The aim is to find, among 9 crystals that contain indium, one with an effective electron mass of 0.06 mₑ, within 0.01 mₑ. Candidates are calculated one by one with PBEsol+D3(BJ) in SIESTA. Before these calculations, all structures were relaxed with PBEsol.

Previously calculated minimum direct gap for each candidate:

| candidate | structure | minimum direct gap (eV) |
|---|---|---|
| Mg2Al3InO8 | Cm | 3.069 |
| Al5InN6 | Cm | 2.607 |
| Al3GaInAs5 | Imm2 | 1.024 |
| Al2GaIn2As5 | R3m | 0.326 |
| AlGa6InN8 | Cm | 1.577 |
| AlInAs2 | P-4m2 | 0.749 |
| AlIn4P5 | Cm | 1.157 |
| Al2GaInO6 | Cm | 2.166 |
| AlGaIn2O6 | R3 | 2.133 |

Among crystals that contain indium, a larger minimum direct gap mostly goes with a larger effective electron mass, according to earlier results. The search uses this.

1. First calculated: Al2GaInO6, at 0.29 mₑ.
2. To bring the value down, Al2GaIn2As5 is taken next, with a smaller minimum direct gap of 0.326 eV. It gives 0.04 mₑ.
3. A straight line through the last two results puts the target at a minimum direct gap of about 0.473 eV. Of the remaining candidates, AlInAs2 comes nearest, with 0.749 eV. It gives 0.06 mₑ.

This crystal meets the criterion, so no further candidates are checked.